The aim is to find the pressure at which the mean nearest-neighbour distance of HfTiPb2O6 (P4/mmm) reaches 2.0902 Å, to within 0.0030 Å. The mean nearest-neighbour distance is calculated with PBEsol in VASP 6.6.1. Calculations are available only at the following settings: 0, 5, 10, 15 and 20 GPa.

The first setting tried is 0 GPa, and the value there is 2.1369 Å. Because pressure usually brings the atoms closer together, a value that is too high points the search towards 10 GPa, where the result is 2.1045 Å. On a straight line through the two latest runs, the target falls at about 14.4 GPa. At 15 GPa, the nearest setting, the value is 2.0905 Å. This is within the tolerance, and the search ends after three runs.